Identifying a crystal with a chosen band gap among crystals of space group I-42m

Among 13 crystals of space group I-42m, the aim is a band gap of 0.88 eV (tolerance 0.10 eV). Candidates are calculated one by one using LDA in SIESTA 5.4.2. Below, each candidate is given with its volume per atom from prior calculations.

```
candidate   volume per atom (Å³)
Cu2ZnSnS4                 18.995
Li3PS4                    18.499
SrZrAl2O6                  9.840
AlCd2AgSe4                25.584
In4GeBi2Te                34.225
CdCu2GeSe4                22.586
AlCu2AgTe4                26.703
MgCu2SiS4                 18.048
ZnCu2GeSe4                21.509
Zn2AlAgS4                 19.667
NaAg2BiTe4                34.652
KMg2GaS4                  21.922
Cu3SbTe4                  27.163
```

For crystals of space group I-42m, a smaller band gap has mostly been found together with a larger volume per atom, and the selection relies on this.

We start with In4GeBi2Te, which gives 0.00 eV.

To raise the result, the search moves to a smaller volume per atom with Cu3SbTe4 (27.163 Å³), which gives 0.00 eV.

This is too low, so a crystal with a smaller volume per atom follows: KMg2GaS4, with 21.922 Å³. It gives 2.40 eV.

Drawing a straight line through the last two results suggests a volume per atom near 25.241 Å³. The nearest remaining candidate is AlCd2AgSe4 (25.584 Å³), giving 0.81 eV.

No further candidates need to be examined, since this crystal meets the tolerance.